The question was at which thickness of a film with (110) faces the mean nearest-neighbour distance of LaIrP (I4_1md) reached 2.4449 Å, within 0.0040 Å. I answered it with calculations using PBEsol in the unnamed code. The set of settings open to calculation was 4.4, 5.8, 7.3 and 8.7 Å, and nothing else.

At 5.8 Å, the first result was 2.4985 Å. Too high, and one point was not enough to know the direction. A second run at 8.7 Å gave 2.5269 Å.

The last step had gone the wrong way, so the next run was at 4.4 Å, on the other side. It gave 2.4423 Å. That matched the target of 2.4449 Å within the tolerance, so I stopped.